### Tuning the volume per atom of GaN (zinc blende) by varying the strain along [110] under uniaxial stress

We sought the strain along [110] under uniaxial stress at which the volume per atom of GaN (zinc blende) reaches 11.307 Å³, within 0.006 Å³. The volume per atom was calculated with Tersoff in LAMMPS 22 Jul 2025. Only -2.4, -1.6, -0.8 and 0 % are available as settings for the runs.

Starting at 0 %, we obtain 11.379 Å³. The current result is too high. Because stretching a crystal usually gives it more volume, the search moved to -0.8 %, which gave 11.343 Å³. A straight line through the last two runs reaches the target at about -1.60 %. The nearest available setting is -1.6 %, which gives 11.304 Å³. The search stops here, since the result matches 11.307 Å³ within the tolerance.